### Which of the crystals that contain gallium reaches the wanted Young's modulus

Calculations with PET-MAD-S 1.6 in UPET 0.3.1 are used to find which of 15 crystals that contain gallium has a Young's modulus of 341 GPa. Candidates are taken one by one, and a deviation of up to 10 GPa is accepted.

Previous calculations provide the volume per atom for all candidates:

<table>
<tr><th>candidate</th><th>structure</th><th>volume per atom (Å³)</th></tr>
<tr><td>AlGa5As3N3</td><td>Pm</td><td>16.3</td></tr>
<tr><td>Sc5GaN6</td><td>C2/m</td><td>11.0</td></tr>
<tr><td>Ga2In4Sb3As2P</td><td>C2</td><td>28.9</td></tr>
<tr><td>Li5GaTeN2</td><td>P4/mmm</td><td>16.0</td></tr>
<tr><td>Ga3In2N5</td><td>R3m</td><td>13.0</td></tr>
<tr><td>Ga2In2Sb3As</td><td>Pm</td><td>30.3</td></tr>
<tr><td>Sc2AlGa3N6</td><td>P3m1</td><td>9.8</td></tr>
<tr><td>Ga5AsN4</td><td>I-4m2</td><td>13.2</td></tr>
<tr><td>GaInSb2</td><td>F-43m</td><td>32.0</td></tr>
<tr><td>ScGaAs2</td><td>R-3m</td><td>19.8</td></tr>
<tr><td>AlGaSbAs</td><td>Cm</td><td>25.9</td></tr>
<tr><td>Lu2ScGa9</td><td>P-3m1</td><td>17.6</td></tr>
<tr><td>Ga2In2SbAs3</td><td>R3m</td><td>27.1</td></tr>
<tr><td>GaNi</td><td>CsCl type</td><td>11.9</td></tr>
<tr><td>Ti6Al5Ga</td><td>C2/m</td><td>16.0</td></tr>
</table>

In crystals that contain gallium, as earlier results show, the Young's modulus mostly falls as the volume per atom rises: a larger volume per atom goes with a lower Young's modulus. This guides the search. First comes AlGa5As3N3, with a Young's modulus of 144 GPa. Too low. The search moves to a smaller volume per atom and takes Sc2AlGa3N6 (9.8 Å³). Its result is 347 GPa. The result meets the target value 341 GPa. This crystal is the one sought, found after two runs.